### Locating the share of Ca replaced by Pb at which CaS (rock salt) reaches the wanted volume per atom

Task for CaS (rock salt): tune the share of Ca replaced by Pb until the volume per atom hits 24.5 Å³, within 0.2 Å³. All runs use PBEsol in VASP 6.6.1. We can run the calculations only at 0, 25, 50, 75 and 100 %.

First run at 25 %: 23.4 Å³. Below target, direction unknown. Second run at 75 %: 25.0 Å³. Drawing a straight line through the last two points puts the target near 59 %. At 50 %, the nearest option, we obtain 24.2 Å³. Neither 50 % nor 75 % gives a result within the tolerance of the target value, although 24.5 Å³ lies between them and the two settings are neighbours. 50 % is closer, at 24.2 Å³. Drawing a straight line between the two results, the target falls at about 59 %.